The aim is a crystal with a Debye temperature of 117 K, within 10 K, chosen from 10 crystals of the NiAs type. Candidates are calculated one by one with PBE in CP2K. From earlier calculations I already know the volume per atom of each candidate:

```
candidate	volume per atom (Å³)
MoN	10.2
YN	15.1
SiC	8.4
PbS	27.6
PtSi	16.1
SiGe	18.6
TaN	10.8
InP	21.8
HfC	13.0
CdTe	29.5
```

Earlier results for crystals of the NiAs type show that those with a larger volume per atom mostly have a lower Debye temperature. I use this to guide my choice. I start with InP, whose Debye temperature comes out at 242 K. The result is too high. The next candidate should have a larger volume per atom, so I take PbS, with 27.6 Å³, and obtain 205 K. Since the value lies above the target, I choose a crystal with a larger volume per atom. This is CdTe (29.5 Å³), which gives 116 K. This is near enough to 117 K, and I take this crystal as the one sought.